Which of 16 crystals that contain gallium has a minimum direct gap of 1.65 eV, within 0.10 eV? We calculate the minimum direct gap with PBE in SIESTA 5.4.2, one candidate after another. We use crystal structures that were relaxed beforehand with PBEsol.

Each candidate comes with a known mean atomic mass, collected in the table below.

| candidate | structure | mean atomic mass (u) |
|---|---|---|
| GaAlAs2 | Cm | 62 |
| YSc2Ga3N6 | P3m1 | 39 |
| Sc3GaP4 | Cm | 41 |
| AlGaB2N4 | P3m1 | 22 |
| Sc5GaN6 | P-6m2 | 32 |
| AlGa2InS6 | R3 | 47 |
| AlGaO3 | Pmn2_1 | 29 |
| Y4Sc2GaInN8 | Cm | 46 |
| NaGaS2 | I-42d | 39 |
| MgGa2O4 | spinel | 33 |
| Ga2BP3 | P3m1 | 41 |
| Al5Ga2As7 | C2 | 57 |
| Sc2AlGaSb4 | P3m1 | 84 |
| LaYGa2O6 | P4/mmm | 46 |
| Sc6GaN7 | C2/m | 31 |
| AlGa4SbAs4 | Cm | 73 |

Earlier results establish a rule that holds for crystals that contain gallium: as the mean atomic mass rises, the minimum direct gap mostly falls. This rule steers the search. We begin with MgGa2O4, which gives 3.34 eV. To bring the result down, we take a crystal with a higher mean atomic mass, namely GaAlAs2 at 62 u. Its result is 1.04 eV. A linear estimate from the last two results places the target near a mean atomic mass of 54 u. The nearest remaining candidate is Al5Ga2As7 (57 u), which yields 1.67 eV. The value lies within the tolerance, so this is the crystal in question and no further candidates need checking.